Using UPET with PET-OMat-S, we looked for the pressure at which In2SbP (R3m) attains a density of 5.80 g/cm³, accepting results within 0.04 g/cm³. Runs are available at 0, 2, 4 and 8 GPa and at no other settings.

A first run at 4 GPa returns 5.47 g/cm³.
The value so far is too low. Since pressure raises the density, the next run moved to 8 GPa, which gave 5.79 g/cm³.
This meets the target of 5.80 g/cm³ within the tolerance, which concludes the search.